Finding the pressure at which Ta2O5 (C2/c) reaches a target volume per atom

In this protocol the pressure is varied until the volume per atom of Ta2O5 (C2/c), calculated with PET-OMat-S in UPET, matches 11.969 Å³ within 0.030 Å³. The setup permits computations at 0, 2, 4 and 6 GPa, and no further settings are included in the series.

We begin at 0 GPa, where the calculation yields 12.382 Å³.

As the current result is too high and pressure lowers the volume per atom, the search continues on the side this indicates, with 2 GPa. That run gives 12.177 Å³.

A linear estimate based on the two latest runs puts the target near 4.0 GPa. Running at 4 GPa, the nearest available setting, we obtain 11.988 Å³.

The target of 11.969 Å³ is thus met within the tolerance, which concludes the search.